How the in-plane stress of Nb3Au2 (I4/mmm) depends on biaxial strain in the (001) plane: status of the search

My target is an in-plane stress of -2.9 GPa for Nb3Au2 (I4/mmm), with a tolerance of 0.3 GPa. I vary the biaxial strain in the (001) plane and calculate each setting with PBEsol in Quantum ESPRESSO. I can only run calculations at the following settings: -1, -0.5, +0.5 and +1 %.

My first calculation was at -0.5 %. The result is -1.5 GPa. The value so far was too high. Since more stretching needs more tensile stress, I moved to -1 %, on the side this points to, and obtained -2.9 GPa. This meets the target within the tolerance, so I concluded the search after two runs.